We want the mean nearest-neighbour distance of HfNi6Si3Ge3 (P-6m2) at 2.4077 Å, within 0.0005 Å, and need the biaxial strain in the (0001) plane that gets us there. Method: PBEsol, program: GPAW. The available settings are limited to -2.25, -1.5, -0.75 and 0 %, and the answer must be sought among these.

First run at 0 %: 2.4017 Å. Since the first run already used an extreme setting and its value was too low, the search can only move one way. −0.75 % is next and gives 2.4045 Å.

From a straight line through the two latest results, the target should be near −1.61 %. At −1.5 %, the closest option, the result is 2.4076 Å. This falls within the tolerance of the target, and the search ends after three runs.

For the record, every run described so far is listed below in the order it was done.

| strain (%) | mean nearest-neighbour distance (Å) |
|---|---|
| 0 | 2.4017 |
| −0.75 | 2.4045 |
| −1.5 | 2.4076 |